Finding the share of In replaced by Al that gives ScIn3O6 (R3) a chosen elastic constant C33

For ScIn3O6 (R3), we look for the share of In replaced by Al at which the elastic constant C33 equals 347.81 GPa within 7.00 GPa. Each run uses SevenNet-l3i5 in SevenNet. The calculations cover only the settings 0, 33.3, 66.7 and 100 %.

At 33.3 %, the starting point, the calculation yields 234.69 GPa. The value falls short of the target, and one point alone gives no direction. We therefore run at 0 % and find 205.68 GPa. Moving the wrong way on the last step, we switch to 66.7 %, on the other side, and find 237.34 GPa. The direction is correct, yet the step falls short. The next run, at 100 %, lies further on and yields 345.24 GPa. With 345.24 GPa at 100 %, we reach the target. The search takes four runs in all.